**Tuning the lattice parameter a of TiO2 (Fd-3m) by pressure**

Target: a lattice parameter a of 8.278 Å for TiO2 (Fd-3m), to within 0.007 Å. Variable: pressure. Calculations: MACE-MPA-0, MACE. Calculations are available only at 0, 1.5, 3 and 4.5 GPa.

Starting at 0 GPa, the value obtained is 8.420 Å.
The result is too high. The next setting, 1.5 GPa, was taken on the side indicated by the fact that pressure usually shortens the lattice parameters. It gave 8.369 Å.
By a linear estimate from the two latest runs, the target lies at about 4.2 GPa. The run is made at 4.5 GPa, the nearest possible setting, and gives 8.278 Å.
This is within the tolerance of the target, and the search ends.

The following table lists all runs, ordered by time of execution.

```
pressure (GPa)	a (Å)
0	8.420
1.5	8.369
4.5	8.278
```